# Search over biaxial strain in the (001) plane for a chosen Fermi velocity of TiTaN2 (P4/mmm)

The target was a Fermi velocity of 7.994 ×10⁵ m/s for TiTaN2 (P4/mmm), within 0.020 ×10⁵ m/s, reached by varying the biaxial strain in the (001) plane. The calculations used PBEsol in VASP. Runs were possible only at 0, +1, +2 and +3 %.

A first calculation at 0 % returned 8.076 ×10⁵ m/s.

The search opened at an extreme setting. The value there exceeded the target, so the next run moved inward to +1 %, which yielded 7.991 ×10⁵ m/s.

The tolerance was met at this point, and the search for 7.994 ×10⁵ m/s was complete.